**Which pressure brings GaSn3 (Fm-3m) to the wanted volume per atom?**

This report tracks a search: we vary the pressure for GaSn3 (Fm-3m) until its volume per atom reaches 24.71 Å³ within 0.10 Å³, calculating with PBE in the unnamed plane-wave code. We restrict the search to 0, 1.5, 3 and 6 GPa, since the setup allows runs at these settings only.

We start at 0 GPa and get 26.20 Å³. The last run leaves the value too high. It is known that pressure lowers the volume per atom. Accordingly, the next run takes 3 GPa, giving 24.70 Å³. The result matches 24.71 Å³ within the tolerance, and the search stops after two runs. If we interpolate between the runs, exactly 24.71 Å³ falls at about 2.98 GPa.